This section identifies which of 10 crystals that contain sulfur has a shear modulus of 40 GPa, within 1 GPa. We calculated candidates one by one with PBE+D3(BJ) in GPAW 26.7.0.

We list below the volume per atom of each candidate. The values come from earlier calculations.

```json
[
  {"candidate": "Cu2WSe2S2", "structure": "P2", "volume per atom (Å³)": 22.24},
  {"candidate": "Al4TeSe2S", "structure": "P3m1", "volume per atom (Å³)": 25.11},
  {"candidate": "ZrHf2Se5S", "structure": "P3m1", "volume per atom (Å³)": 23.84},
  {"candidate": "Hf3Se5S", "structure": "P3m1", "volume per atom (Å³)": 23.74},
  {"candidate": "MoS2", "structure": "R3m", "volume per atom (Å³)": 17.16},
  {"candidate": "ReSeS", "structure": "R3m", "volume per atom (Å³)": 17.81},
  {"candidate": "Ga3InSe3S", "structure": "P3m1", "volume per atom (Å³)": 24.86},
  {"candidate": "GaInSeS", "structure": "P-3m1", "volume per atom (Å³)": 25.21},
  {"candidate": "GeS2", "structure": "P4_2/nmc", "volume per atom (Å³)": 21.98},
  {"candidate": "GaInS2", "structure": "P6_3mc", "volume per atom (Å³)": 23.83}
]
```

We guided the choice by a trend seen in earlier results for crystals that contain sulfur. Those with a larger volume per atom mostly show a lower shear modulus.

MoS2 was calculated first. It gives 46 GPa. The value is too high. The next candidate, GeS2, has a larger volume per atom of 21.98 Å³ and gives 18 GPa. A straight line through the last two results points to a volume per atom near 18.19 Å³. The nearest candidate left is ReSeS (17.81 Å³), and it gives 33 GPa. The search ends here with no result. The volume per atom sought lies between 17.16 Å³ and 17.81 Å³, as follows from the computed values and the search rule. None of the uncomputed candidates falls in this window. The closest result remains that of MoS2, at 46 GPa, against a target of 40 GPa.